### Finding the pressure at which TaVS5 (Pm) reaches a target lattice parameter b

The task is to find the pressure at which TaVS5 (Pm) has a lattice parameter b of 4.09 Å, to within 0.02 Å. Each run uses PBEsol in GPAW 26.7.0. Runs can only be done at 0, 1.5, 3 and 6 GPa. Nothing in between is available.

The search begins at 0 GPa, with a result of 4.14 Å. So far the result is too high. It is known that pressure usually shortens the lattice parameters. This points to 3 GPa as the next setting, and it gives 4.00 Å. A straight line through the two latest runs crosses the target at about 1.1 GPa. The run at 1.5 GPa, nearest to this, gives 4.08 Å. This lies within the tolerance, and the search ends.